Adjusting biaxial strain in the (001) plane to reach a target volume per atom in Ti2Al3Ru (I-4m2)

To find the biaxial strain in the (001) plane that gives Ti2Al3Ru (I-4m2) a volume per atom of 15.094 Å³ (within 0.030 Å³), we ran a series of PBEsol calculations in VASP. Keep in mind that the calculations are available at -1.2, 0, +1.2 and +2.4 % and at no other settings.

Starting at 0 %, we obtain 15.293 Å³.

At this point the result is too high. It is known that stretching a crystal usually gives it more volume. Following that, the next run uses -1.2 %, and the value there is 15.105 Å³. That result is close enough to the target, and the search ends.